**Searching among antimony-doped crystals for a chosen substitution energy**

Suppose we need a crystal with a substitution energy of 5.250 eV, within 0.200 eV, from a set of 12 antimony-doped crystals. Calculations with PBE+D3(BJ) in the unnamed plane-wave code are done for one candidate after another.

The following table gives the change in volume per atom of the candidates, as found in earlier calculations.

| candidate | crystal structure | defect | change in volume (%) |
|---|---|---|---|
| W3MoS8 | Imm2 | Sb-doped, cell of 48 atoms | 1.93 |
| Zr2Hf3Se10 | P-3m1 | Sb-doped, cell of 45 atoms | -0.53 |
| MoSeS | P-6m2 | Sb-doped, cell of 24 atoms | 4.01 |
| WMoS2O2 | P-6m2 | Sb-doped, −1% biaxial strain in the (0001) plane, cell of 24 atoms | -0.43 |
| MgZnH4O4 | C2/m | Sb-doped, cell of 40 atoms | 7.43 |
| Sn4Se3S5 | Cm | Sb-doped, cell of 24 atoms | 0.60 |
| PtSnTe4 | P2/m | Sb-doped, cell of 24 atoms | 0.20 |
| TiPdMoS6 | Cm | Sb-doped, cell of 27 atoms | 1.57 |
| W2Mo2SeS7 | Cm | Sb-doped, cell of 24 atoms | 4.16 |
| WMoSe3S | Cm | Sb-doped, cell of 24 atoms | 1.21 |
| PtSeS | C2/m | Sb-doped, cell of 36 atoms | 0.85 |
| Ga2TeSe | P3m1 | Sb-doped, cell of 48 atoms | 0.06 |

The choice is guided by a trend seen in earlier results for antimony-doped crystals: a larger change in volume per atom mostly comes with a higher substitution energy.

The first candidate is Sb-doped Zr2Hf3Se10, and its substitution energy comes out as 2.452 eV. This is too low, so we turn to a crystal with a larger change in volume per atom: Sb-doped W3MoS8, with 1.93 %. It gives 5.397 eV. It matches the target of 5.250 eV, and the search stops with this crystal.